BaLaCd4 (F-43m): matching a target volume per atom through the strain along [001] under uniaxial stress

We searched for the strain along [001] under uniaxial stress at which BaLaCd4 (F-43m) had a volume per atom of 26.68 Å³, allowing a deviation of 0.02 Å³. All runs used PET-OMAD-S in UPET. We restricted ourselves to -1.5, -0.75, 0, +0.75 and +1.5 %, because no calculations could be carried out at any other setting.

Our first run was at -1.5 %. It gave 26.53 Å³. We were too low at this stage. Since stretching a crystal usually gives it more volume, we moved to 0 %, on the side that should correct this. That run gave 26.68 Å³. Since this was close enough to the target of 26.68 Å³, no further runs were needed.